The question here is which pressure brings the density of SiSbAsO7 (P6_3) to 4.97 g/cm³ within 0.06 g/cm³. It is answered with SevenNet-l3i5 calculations in SevenNet 0.13.0. At settings other than 0, 5, 10 and 20 GPa, no runs could be done.

At 0 GPa, the first calculation gives 3.88 g/cm³. Up to this point the value was too low. It is known that pressure raises the density, so the search moved to 5 GPa and obtained 4.17 g/cm³. From a straight line through the last two runs, the target should be reached near 18.8 GPa. The run at 20 GPa, the nearest available setting, gives 5.00 g/cm³. This meets the target within the tolerance, which ended the search.